Task: find the share of Ti replaced by V at which the Poisson's ratio of TiN (rock salt) reaches 0.261, within 0.003. Calculations with PBEsol in GPAW answer this. Runs are possible only at 0, 25, 50 and 100 %.

Run one: 0 %, giving 0.232. Run one took an extreme setting and fell short. Settings on one side are all that is left. Trying 25 % gives 0.234.

That step moved toward the target, not far enough. A run at 100 % yields 0.283. A straight line through the last two runs reaches the target near 66 %. The nearest available setting is 50 %, which gives 0.261. Close enough to 0.261. The search stops after four runs.

For reference, the runs in the order they were carried out:

| share replaced (%) | Poisson's ratio |
|---|---|
| 0 | 0.232 |
| 25 | 0.234 |
| 100 | 0.283 |
| 50 | 0.261 |